## Finding a crystal with a set formation energy among crystals of four elements

This search runs through 16 crystals of four elements one by one. It stops at a formation energy of -0.58 eV/atom, within 0.09 eV/atom. All calculations use PBEsol in CP2K.

Known values of the mean nearest-neighbour distance, from earlier calculations, are as follows:

```
candidate    structure  mean nearest-neighbour distance (Å)
ZnIn2GeO6        P-6m2                                 1.98
HfZnCu2Se4         I-4                                 2.43
BaTiAg2Sb4        P4mm                                 2.97
SrSnCO            P3m1                                 2.22
NbVMo2S8          P2/m                                 2.37
Sr2ZrTiO6         Amm2                                 2.08
Al5Ni3CuRh        P4mm                                 2.51
WMoSi2Ge2         Cmmm                                 2.64
Zr2SiGeO8           C2                                 1.74
Ti2MoCN2          P3m1                                 2.11
Pt2Sn2SeS7          Cm                                 2.43
Nb2MoSi4Ge2         Cm                                 2.66
Ba2H3NO6         P-62m                                 1.38
CsKIBr            P4mm                                 3.42
Ca2TiRuO6         I4/m                                 2.04
Hf2Nb2C3N          R3m                                 2.24
```

The choice is guided by earlier results for crystals of four elements. There, a larger mean nearest-neighbour distance usually means a higher formation energy.

The search starts with Hf2Nb2C3N. The result is -1.11 eV/atom.

That is too low. The next candidate has a larger mean nearest-neighbour distance: Al5Ni3CuRh, at 2.51 Å. It gives -0.65 eV/atom.

This crystal meets the target of -0.58 eV/atom. The search stops.